To find which of 8 crystals that contain tellurium reached an effective electron mass of 0.28 mₑ, within 0.02 mₑ, candidates were calculated singly with rev-vdW-DF2 in VASP.

The table below shows the band gap for every candidate, taken from earlier calculations.

```
candidate           band gap (eV)
Ge4SnTe4S (R3m)              0.57
Ga2TeS (R3m)                 0.50
GeBiSbTe4 (P2_1/m)           0.36
Ge4Te2SeS (Cm)               0.41
Mo4Te4Se3S (Cm)              0.52
Ge4Sn4Te2Se5S (Pm)           0.56
WMoTe2Se2 (Cm)               0.76
Mo4Te7S (Pm)                 0.54
```

For crystals that contain tellurium, earlier results suggested that a larger band gap usually meant a larger effective electron mass, so the search followed that lead. WMoTe2Se2 was calculated first. Its effective electron mass came to 0.51 mₑ. That was too high, so the next candidate had a smaller band gap: Ge4SnTe4S, with 0.57 eV. It gave 0.28 mₑ. With that result, the search had found its crystal after two runs.